Finding the thickness of a film with (10-10) faces that gives GaP (wurtzite) the right minimum direct gap

To settle which thickness of a film with (10-10) faces yields a minimum direct gap of 2.227 eV for GaP (wurtzite), within 0.004 eV, a series of HSE06@PBE calculations was run in GPAW. All values refer to crystal structures that were relaxed beforehand with r2SCAN. Because runs can only be performed at 6.6, 10, 13.3 and 16.6 Å, the question comes down to choosing among these settings.

The first run, at 10 Å, gives 2.251 eV.

Too high, then. With just one result there is no telling which way to turn, so the search tries 13.3 Å next and obtains 2.229 eV.

That falls inside the tolerance, which brings the search to a close.